A crystal with a density of 9.664 g/cm³, within a tolerance of 0.200 g/cm³, is sought among 11 crystals of three elements. Calculations are performed one crystal at a time, with rSCAN in VASP. The table below lists the candidates together with their mean atomic mass, which is available beforehand.

```
candidate	mean atomic mass (u)
TaVB4 (Immm)	46
InAuPd (half-Heusler)	139
SiPbO4 (I-4)	50
AlIn2N3 (P3m1)	50
SrSi2Ge2 (P-3m1)	58
HfSnS4 (Cmmm)	71
GaAlN2 (Pmn2_1)	31
NaFeAs (P4/nmm)	51
RuMoGe2 (P2_1)	86
MgInAg2 (Heusler)	89
LiAlO2 (R-3m)	16
```

Earlier results for crystals of three elements show that those with a higher mean atomic mass mostly have a higher density. This is used to guide the choice of candidates. Starting with SiPbO4, a value of 4.648 g/cm³ was obtained. To bring the value up, the next pick had a higher mean atomic mass. It was InAuPd, whose mean atomic mass was 139 u, and the result was 11.106 g/cm³. To bring the value down, the search moved to a lower mean atomic mass: RuMoGe2, with 86 u, gave 9.598 g/cm³. The value falls within the tolerance, so the search was stopped at this crystal.